The task is to find which of 13 crystals that contain oxygen has a density of 6.605 g/cm³, within 0.200 g/cm³. Single-candidate runs with SCAN in VASP are used.

Candidates and their known mean atomic mass:

```
candidate  structure  mean atomic mass (u)
MgTi2O4       spinel                  26.3
SnSiO4            Cc                  35.1
Ba2TiSnO6      Fm-3m                  53.7
La2YTaO7        Cmmm                  60.0
BeO         P4_2/mnm                  12.5
GeSnO4          Cmmm                  42.6
Ba2ZrHfO6      Fm-3m                  64.0
Al2SnPbO6     P4/mmm                  47.6
LiNbO3           R3c                  29.6
TaMoO4        P2_1/c                  56.8
ZrTiSn2O6       P4mm                  47.3
ZnCO3           R-3c                  25.1
HfO2            Pbcn                  70.2
```

Among crystals that contain oxygen, a higher mean atomic mass mostly goes with a higher density, according to earlier results. The choice of the next candidate follows this trend.

Starting with Ba2ZrHfO6 gives 7.298 g/cm³.

This is too high, so a crystal with a lower mean atomic mass is next: TaMoO4, with a mean atomic mass of 56.8 u. It gives 8.337 g/cm³.

The result for TaMoO4 moved away from the target, against the rule of thumb. The mean atomic mass is therefore not all that counts. The search continues. Since the result exceeds the target, the search turns to GeSnO4, whose mean atomic mass is lower, at 42.6 u. Its result is 6.610 g/cm³.

This meets the target within the tolerance, and the search among the crystals ends here.